**The strain along [1-100] under uniaxial stress at which CdZnS2 (P3m1) reaches the wanted volume per atom**

I looked for the strain along [1-100] under uniaxial stress at which CdZnS2 (P3m1) has a volume per atom of 22.845 Å³, within 0.020 Å³. The runs used PET-OMat-S in UPET 0.3.1. Keep in mind that the settings are limited to -3.6, -2.4, -1.2 and 0 %.

The first run, at −1.2 %, gave 23.000 Å³. We are too high at this point. It is known that stretching a crystal usually gives it more volume. That points to −2.4 %, which gives 22.893 Å³. That went the right way, but not far enough. Next was −3.6 %, further on. It gave 22.786 Å³. Between −3.6 % and −2.4 % there is no other setting. The target of 22.845 Å³ is between their results, yet neither is within the tolerance. So I stop here. The closest is −2.4 %, at 22.893 Å³. Interpolating gives about −2.9 %.